**Dependence of the density of states near the Fermi level of ZrHfN2 (P-6m2) on thickness of a film with (11-20) faces**

A series of optB88-vdW calculations with CP2K 2026.2 was used to identify the thickness of a film with (11-20) faces at which the density of states near the Fermi level of ZrHfN2 (P-6m2) comes to 0.658 states/eV per atom, within 0.010 states/eV per atom. These calculations were performed on structures relaxed earlier with r2SCAN. Calculations are available only at the following settings: 4.7, 6.3, 7.9 and 9.4 Å.

An initial calculation at 6.3 Å yields 0.510 states/eV per atom.

As the result lies below the target and a single run does not indicate which way to proceed, we tried 4.7 Å, which gives 0.658 states/eV per atom. The tolerance is thus satisfied, and the search terminates after two runs.